# Screening crystals that contain cadmium for a given band gap

Which of these 9 crystals that contain cadmium has a band gap of 0.987 eV, within 0.090 eV? To find out, we calculate the band gap candidate by candidate, with r2SCAN in GPAW 26.7.0. All structures had first been relaxed with PBEsol, and the calculations were then done on those structures.

Each candidate comes with a known mean atomic mass, listed here.

| candidate | mean atomic mass (u) |
|---|---|
| Cd2H2BrClO2 (P3m1) | 46.77 |
| MnInCdCu (P4mm) | 86.43 |
| MgCd3Se2S2 (Cm) | 72.95 |
| RbCdF3 (cubic perovskite) | 50.97 |
| CdS (P6_3mc) | 72.23 |
| ZnCdSe2 (R3m) | 83.93 |
| CdHg7Te2S6 (P3m1) | 122.76 |
| CdCu2SnS4 (I-42m) | 60.81 |
| ZnCd2Se3 (Imm2) | 87.85 |

To choose among the candidates, we use a trend seen in earlier results for crystals that contain cadmium: those with a higher mean atomic mass mostly show a smaller band gap. The first candidate is Cd2H2BrClO2, and its band gap comes out as 2.276 eV. The result is above the target. We therefore choose a candidate with a higher mean atomic mass, namely CdS at 72.23 u, and obtain 1.604 eV. A linear estimate gives a mean atomic mass of about 95.61 u. Among the remaining candidates, ZnCd2Se3 comes closest at 87.85 u. It gives 1.235 eV. That lies above the target, so we look for a higher mean atomic mass. The choice is CdHg7Te2S6, whose mean atomic mass is 122.76 u, and the result is 0.000 eV. So the search ends without a match. Taking the results so far together with the rule that guided the search, the crystal we want should have a mean atomic mass between 87.85 u and 122.76 u, yet none of the candidates we have not tried falls in that range. The closest we came was ZnCd2Se3, at 1.235 eV.